Among 13 crystals with the rock-salt structure, we want the one that reaches a bulk modulus of 66.45 GPa, within 5.00 GPa. We compute the bulk modulus with rev-vdW-DF2 in VASP 6.6.1, one crystal after another. We know the formation energy of every candidate from earlier calculations. The table shows them.

```
candidate,formation energy (eV/atom)
CO,2.12
MgO,-2.97
SnSe,-0.48
GeS,-0.35
CuTe,0.01
SnS,-0.56
GeSe,-0.25
CdSe,-0.49
PbS,-0.66
InN,0.16
PbSe,-0.57
BN,0.37
GaTe,-0.23
```

Here the formation energy helps us. For crystals with the rock-salt structure, earlier results show that a higher formation energy mostly means a higher bulk modulus, so we pick candidates accordingly. We begin with SnS and get 57.46 GPa. Since we're below the target, we try SnSe, with its higher formation energy of -0.48 eV/atom. It gives 51.54 GPa. Here SnSe pulls us away from the target, contrary to what formation energy suggests. So formation energy is not all that matters, and we continue. Since we're below the target, we try GeS, with its higher formation energy of -0.35 eV/atom. It gives 66.03 GPa. This crystal meets 66.45 GPa, and we need to look no further.